**Target minimum direct gap of AlAs (zinc blende) reached through the thickness of a film with (110) faces**

Calculations with revPBE+D3(BJ) in CP2K are used to find the thickness of a film with (110) faces at which AlAs (zinc blende) has a minimum direct gap of 1.57 eV, to within 0.01 eV. No settings other than 4, 8, 12 and 16.1 Å were considered in the runs.

The first calculation, at 12 Å, results in 1.59 eV.

As the result is too high and its dependence on the setting is not yet known, 8 Å is tried as a second point. It yields 1.63 eV.

A step in the wrong direction was made, and the search therefore continues at 16.1 Å, on the other side, giving 1.57 eV.

This result lies within the tolerance, so no further runs are made.

The runs are summarised in the following table, in the order in which they were carried out.

```
thickness (Å)	minimum direct gap (eV)
12	1.59
8	1.63
16.1	1.57
```